HSE06@PBE calculations in GPAW are run one candidate at a time to find which of 12 crystals with the rock-salt structure has a band gap of 3.07 eV, within 0.20 eV. The crystal structures had been relaxed with PBE before these calculations. Each candidate's mean atomic mass is known beforehand and shown in the table below.

```
candidate  mean atomic mass (u)
RbF                       52.23
AlN                       20.49
MgSe                      51.64
CsI                      129.91
AgI                      117.39
MgO                       20.15
KBr                       59.50
NaF                       20.99
NaCl                      29.22
TlBr                     142.14
NaBr                      51.45
BaS                       84.70
```

Guiding the choice here is a trend from earlier results for crystals with the rock-salt structure, in which a higher mean atomic mass mostly comes with a smaller band gap. NaF is the first candidate. Its band gap is 8.24 eV. CsI follows, as its mean atomic mass of 129.91 u is higher and the last result was too high. The result is 4.76 eV. Since the result is too high, TlBr is chosen for its higher mean atomic mass (142.14 u). It gives 2.95 eV. This is within the tolerance of the target, so this crystal is the one sought.